Target mean nearest-neighbour distance in crystals that contain nitrogen: a candidate search

Among 15 crystals that contain nitrogen, one with a mean nearest-neighbour distance of 1.94 Å (within 0.03 Å) is sought. Candidates are calculated one after the other with OFR2 in VASP 6.6.1.

Values of mean atomic mass are known in advance for all candidates and are shown below.

```
candidate          mean atomic mass (u)
HfTi2VN4 (Pmm2)                    47.6
Ge2N2O (Cmc2_1)                    37.9
Ti3NO2 (P-3m1)                     31.6
Mg2InN (R-3m)                      44.4
Zr5C2N3 (P-6m2)                    52.2
ZrHf2N (Cmmm)                     115.6
Hf2TiNbN2 (Amm2)                   87.6
CdCN2 (R-3m)                       38.1
GaN (wurtzite)                     41.9
InN (WC type)                      64.4
W2N (P-31m)                       127.2
Sc2C3N6 (C2/m)                     19.1
AlB2N3 (P-4m2)                     15.1
Zr2InN (P6_3/mmc)                  77.8
Nb4C3N (Fmm2)                      52.7
```

Previous results on crystals that contain nitrogen were used as a guide. For these, a higher mean atomic mass has mostly been accompanied by a larger mean nearest-neighbour distance.

For Nb4C3N, taken as the first candidate, 2.25 Å is obtained.

This is too high, so a crystal with a lower mean atomic mass is taken next: Sc2C3N6, with a mean atomic mass of 19.1 u. It gives 1.41 Å.

From a straight line through the two most recent results, a mean atomic mass of about 40.3 u is expected to meet the target. GaN, with 41.9 u, is nearest among those left and yields 1.95 Å.

This crystal meets the tolerance and is the one that was looked for.